Selecting from crystals that contain chlorine by band gap

Among 8 crystals that contain chlorine, we seek a band gap of 1.851 eV, allowing a deviation of 0.080 eV. Calculations with PBE+D3(BJ) in VASP 6.6.1 proceed one candidate at a time. The following table gives, for every candidate, the formation energy known from earlier calculations.

| candidate | structure | formation energy (eV/atom) |
|---|---|---|
| NbPCl | P3m1 | −0.614 |
| AlAuPCl | R3m | −0.276 |
| Ti2BrN2Cl | R3m | −1.551 |
| CuCl2 | P2_1/c | −0.510 |
| SnPbCl6 | R3 | −1.140 |
| VSbCl8 | Cmmm | −0.860 |
| InAgCl4 | C2/m | −0.963 |
| CaMgPCl | R3m | −1.454 |

The choice of the next candidate follows a trend seen in earlier results for crystals that contain chlorine: a higher formation energy mostly comes with a smaller band gap. We begin with CuCl2, which gives 0.000 eV. We are below the target and move to SnPbCl6, whose formation energy of −1.140 eV/atom is lower. This gives 2.608 eV. A linear estimate from the last two results places the target near a formation energy of −0.957 eV/atom. We take InAgCl4, the closest of those left at −0.963 eV/atom, and obtain 1.796 eV. Here the result agrees with the target of 1.851 eV, which identifies this crystal as the one sought.